Among 10 crystals of three elements, I searched for one whose band gap equals 2.3 eV to within 0.1 eV, using LDA calculations in FLEUR, one candidate at a time. The structures used here are those obtained from an earlier relaxation with PBEsol.

The table below gives the known mean atomic mass for every candidate.

| candidate | mean atomic mass (u) |
|---|---|
| CdCuAg (Imma) | 94.6 |
| InAu2Pd (P3m1) | 153.8 |
| BaTiO3 (R3m) | 46.6 |
| AlIn2P3 (I-4m2) | 58.3 |
| MgTiO3 (R-3) | 24.0 |
| Sc5InN6 (Cmmm) | 35.3 |
| HfCdO3 (R3c) | 67.8 |
| AgBiF4 (Cmmm) | 65.5 |
| Na2BrCl (P4/mmm) | 40.3 |
| InAg2Au (P-6m2) | 131.9 |

To choose among the candidates, I relied on earlier results for crystals of three elements: in these, the band gap is mostly smaller where the mean atomic mass is higher.

Starting with Na2BrCl, I obtain 4.3 eV. Because this is too high, I picked CdCuAg next, with a higher mean atomic mass (94.6 u). The calculation yields 0.0 eV. A linear estimate from the last two points gives a mean atomic mass of about 65.6 u, so I chose AgBiF4, whose mean atomic mass of 65.5 u is the nearest among the remaining candidates. This gives 1.4 eV. Linearly, the last two results suggest a mean atomic mass of roughly 46.8 u. The nearest remaining candidate, BaTiO3 (46.6 u), gives 2.3 eV. With this result, the crystal meets the target value 2.3 eV, and no further candidates were needed.